# Finding a target mean nearest-neighbour distance in crystals of space group Pmn2_1

Which of 12 crystals of space group Pmn2_1 has a mean nearest-neighbour distance of 1.965 Å, within 0.030 Å? We calculate the mean nearest-neighbour distance one candidate at a time with PBEsol in SIESTA.

Known values of the mean atomic mass for the candidates:

```
candidate   mean atomic mass (u)
NiPdGe2                    77.59
TiMoN                      52.61
ZrTiN                      51.03
CuAg2Sn                    99.50
Ti2Ni2PtGe                 80.14
Ga4AgAu                    97.29
GaInSb2                   107.02
Zn2GaAgS4                  54.57
Ag3PS4                     60.35
MgZnO2                     30.42
Ga4CuAu                    89.90
ZrSnO4                     45.66
```

In crystals of space group Pmn2_1, a larger mean nearest-neighbour distance mostly goes with a higher mean atomic mass, according to earlier results. This guides the search.

First candidate: Ga4AgAu, with 2.658 Å.

The value is above the target. We move to a lower mean atomic mass and try MgZnO2 (30.42 u), which gives 1.975 Å.

This crystal fits, and the search is done after two runs.